Among 9 crystals of space group P3m1 that contain nitrogen, the goal is an elastic constant C33 of 348 GPa, within 9 GPa. Candidates are calculated individually with PET-MAD-S 1.6 using UPET.

Earlier calculations give the formation energy for every candidate, listed below.

```
candidate       formation energy (eV/atom)
AlGa3In2N6                          -0.573
Al2Ga4In6As9N3                      -0.203
MgSiN2                              -1.030
ZrHfTiN3                            -1.943
HgSnPN                               0.450
Sc3AlGa2N6                          -1.391
MgGeN2                              -0.545
MgSnN2                              -0.408
ZrNbCN                              -1.237
```

Among crystals of space group P3m1 that contain nitrogen, the earlier results show a trend: a higher formation energy mostly comes with a lower elastic constant C33. This tells us where to look. Starting with Al2Ga4In6As9N3, the calculated elastic constant C33 is 149 GPa. The value is below the target. A crystal with a lower formation energy is needed, so I took ZrNbCN (formation energy of -1.237 eV/atom), and it gives 566 GPa. Fitting a straight line to the last two results suggests a formation energy of about -0.696 eV/atom. Among the remaining candidates, AlGa3In2N6 (-0.573 eV/atom) is nearest, and it gives 345 GPa. That is within tolerance, so this crystal is the answer to the search.